## GaCuS2 (I-42d): setting the density by share of S replaced by Te

The task is to find the share of S replaced by Te at which the density of GaCuS2 (I-42d) reaches 4.56 g/cm³, within 0.10 g/cm³. We answer this with HSE06 calculations in the unnamed plane-wave code. Calculations are limited to this set: 0, 25, 50, 75 and 100 %.

Our starting point is 25 %, with a result of 4.86 g/cm³. Since the value is too high and one run gives no direction, we try 75 % next, which gives 5.60 g/cm³. A straight line through the last two runs reaches the target at about 5 %. The nearest setting available is 0 %, which gives 4.32 g/cm³. Here the search runs out of settings. 4.56 g/cm³ lies between what 0 % and 25 % give, but both results are outside the tolerance. The nearer one comes from 0 %, with 4.32 g/cm³. A straight line between the two results suggests about 11 % as the setting that would reach the target.

To keep track of what was done, the runs are summarised here in the order they were made.

| share replaced (%) | density (g/cm³) |
|---|---|
| 25 | 4.86 |
| 75 | 5.60 |
| 0 | 4.32 |